The aim is to find the pressure that gives Cu2Ag2PF (P4mm) a volume per atom of 12.6 Å³, to within 0.1 Å³. We run calculations with LDA in the unnamed plane-wave code to find it. Only the following settings are possible for the runs: 0, 5, 10, 15 and 20 GPa.

We start at 0 GPa. The result is 14.4 Å³.

The result was too high, so the setting had to change. From physics, pressure lowers the volume per atom. This points to 10 GPa, which gave 12.6 Å³.

That is close enough to the target of 12.6 Å³. The search stops here.